Calculations with PBE in VASP are used, one candidate at a time, to find which of 14 crystals that contain selenium reaches a volume per atom of 30.37 Å³, allowing 0.30 Å³.

For each candidate, the table gives the mean atomic mass, which is known in advance.

| candidate | structure | mean atomic mass (u) |
|---|---|---|
| YSe3 | I4/mmm | 81 |
| ZnCd2Se2S | P6/mmm | 80 |
| Sc2As3Se3 | P-62m | 69 |
| YTaSe3 | cubic perovskite | 101 |
| PbSe2 | fluorite | 122 |
| Zr2HfSe4 | P-42m | 97 |
| MgReSe3 | cubic perovskite | 89 |
| ZnSeS | Pmmm | 59 |
| Al6SiSe3 | Pm-3m | 43 |
| InBiSe4 | P-3m1 | 107 |
| Be3Se4 | I-42m | 49 |
| MgCd3Se3 | P3m1 | 85 |
| CuSbSe4 | P-6m2 | 84 |
| Cd3Se2S | I-4m2 | 88 |

Earlier results for crystals that contain selenium show that those with a higher mean atomic mass mostly have a larger volume per atom, and this guides the choice of candidates.

1. First to be calculated is MgReSe3, which comes out at 24.26 Å³.
2. The value is too low, which points to a higher mean atomic mass. The next choice, PbSe2 at 122 u, yields 30.17 Å³.

The result lies within the allowed deviation from the target, and this crystal ends the search.